Using UPET with PET-MAD-S 1.6+D3(BJ), we search for the biaxial strain in the (0001) plane at which InN (wurtzite) has a density of 6.64 g/cm³, to within 0.02 g/cm³. Runs can be done at 0, +1.5, +3 and +4.5 %, but not at any setting in between or beyond.

The search begins at 0 %, with a result of 6.94 g/cm³. So far the value is too high. Since stretching a crystal usually lowers its density, the next setting to try is +3 %, which gives 6.72 g/cm³. A straight line through the last two runs reaches the target at about +4.1 %. The nearest available setting is +4.5 %, which gives 6.64 g/cm³. That falls close enough to 6.64 g/cm³, and the search is done.